Among 13 films that contain selenium, one with an ionisation energy of 4.568 eV (tolerance 0.070 eV) is sought. The ionisation energy is calculated candidate by candidate using PBE in GPAW. These calculations start from structures that had already been relaxed with PBEsol. Earlier calculations give the following band gap for the candidates:

```
candidate          crystal structure                    film  band gap (eV)
ZnCdSe2(11-20)                  P3m1                   4.1 Å          2.405
Cd5SeS4(100)                    Imm2                   6.2 Å          1.784
Hg3SeS2(100)                   I-4m2                   6.3 Å          0.801
Mg4TeSeS2(11-20)                P3m1                  10.5 Å          2.291
MgCdSe2(110)                   I-42d                   8.5 Å          2.093
Bi3SbTe3Se3(010)                  Cm                   8.5 Å          0.736
Ge3Sn2Te3Se2(010)                 Cm                   8.3 Å          0.619
Sb4Te5Se(010)                   C2/m                   4.2 Å          1.170
Zn5SeS4(010)                      Cm                   3.8 Å          3.035
Sn2PbTe2Se(11-20)               P3m1                   8.8 Å          0.698
GeSe(11-20)                      R3m                   7.8 Å          0.751
Si5Se2O8(001)                      –  9 Å, Se at the surface          2.419
Zn2HgTe2Se(100)                 Imm2                   4.3 Å          1.724
```

For films that contain selenium, previous results suggest that the ionisation energy is mostly higher when the band gap is larger, and the candidates are chosen with this in mind. Mg4TeSeS2(11-20) is tried first and gives 5.654 eV. As the result is too high, the search moves to a smaller band gap, choosing Sb4Te5Se(010) (1.170 eV). This gives 4.529 eV. This crystal is therefore the one that was looked for, and no further candidates need checking.